### Screening crystals with the fluorite structure for a target mean nearest-neighbour distance

The question is which of 12 crystals with the fluorite structure has a mean nearest-neighbour distance of 1.9904 Å, within 0.0400 Å. The mean nearest-neighbour distance is calculated for one candidate at a time with rev-vdW-DF2 in CP2K 2026.2.

The known values of mean atomic mass for all candidates are given in the following table.

```
candidate  mean atomic mass (u)
ScBr2                     68.25
SiO2                      20.03
LuH2                      59.00
CdF2                      50.14
CoSi2                     38.37
PtGe2                    113.45
ZrH2                      31.08
CoMo2                     83.61
WO2                       71.95
CaCl2                     36.99
TiH2                      16.63
SnO2                      50.24
```

Since earlier results for crystals with the fluorite structure show that a larger mean nearest-neighbour distance is mostly found together with a higher mean atomic mass, the candidates were chosen accordingly.

1. Starting with CoMo2, a value of 2.4708 Å is found.
2. Too high a value is obtained, so the search moves to a lower mean atomic mass. CoSi2, at 38.37 u, gives 2.3180 Å.
3. This is too high, so a crystal with a lower mean atomic mass is taken next: TiH2, with a mean atomic mass of 16.63 u. It gives 1.9053 Å.
4. Taking the last two results as a straight line, the target corresponds to a mean atomic mass of roughly 21.11 u. SiO2 (20.03 u) is the nearest remaining candidate, and 1.9843 Å is obtained for it.

This crystal meets the tolerance and is the one that was looked for.